We search for the biaxial strain in the (11-20) plane that brings the volume per atom of HfRuP (P-62m) to 14.155 Å³, within 0.020 Å³, using PBEsol calculations in VASP 6.6.1. Only the settings -3, -2, -1 and 0 % are accessible to the calculations.

The run at 0 % comes first and gives 14.611 Å³. As the value is too high and stretching a crystal usually gives it more volume, the next run uses -1 %. The result is 14.449 Å³.

A linear estimate from the last two runs gives about -2.8 %. The closest setting available is -3 %, which yields 14.145 Å³. The target of 14.155 Å³ is reached at -3 %, with 14.145 Å³, after three runs.